# Which strain along [010] under uniaxial stress gives Zr2V3W4Mo (Cmm2) the wanted volume per atom

The target was a volume per atom of 16.625 Å³ for Zr2V3W4Mo (Cmm2), within 0.009 Å³, reached by varying the strain along [010] under uniaxial stress. The calculations used MACE-MPA-0 in MACE. Runs were possible only at 0, +1, +2 and +3 %.

At +2 %, the first run gave 16.562 Å³. The last value came out too low. As stretching a crystal usually gives it more volume, the appropriate side was clear, and +3 % produced 16.631 Å³. That met the target of 16.625 Å³ within the tolerance, which closed the search. By interpolation, the exact target of 16.625 Å³ lay at about +2.91 %.